In this example, the question is which of 11 crystals of two elements has a transverse speed of sound of 5.12 km/s, within 0.10 km/s. We calculate the transverse speed of sound for one candidate at a time, using PBEsol in the unnamed plane-wave code.

Before we start, let's look at the mean nearest-neighbour distance of each candidate, as found in earlier calculations.

\begin{tabular}{lrr}
\hline
candidate & structure & mean nearest-neighbour distance (Å) \\
\hline
OsPb & P2\_13 & 2.748 \\
VO & Pm-3m & 1.936 \\
MoO3 & ReO3 type & 1.894 \\
VPt2 & Immm & 2.673 \\
Nb2N3 & P-3m1 & 1.846 \\
Al2Mo & P6/mmm & 2.580 \\
NiAg & R-3m & 2.662 \\
Ni3Pd & Cu3Au type & 2.536 \\
CaI2 & Pnnm & 3.088 \\
ZrZn2 & cubic Laves & 2.721 \\
TiRh7 & Fm-3m & 2.679 \\
\hline
\end{tabular}

Since earlier results for crystals of two elements show that a larger mean nearest-neighbour distance mostly comes with a lower transverse speed of sound, the mean nearest-neighbour distance gives us a hint about where to look.

To start, we calculate Al2Mo and obtain 3.61 km/s.

This is too low, so a crystal with a smaller mean nearest-neighbour distance is taken next: MoO3, with 1.894 Å. It gives 5.18 km/s.

This is the crystal we were looking for, so the search is finished.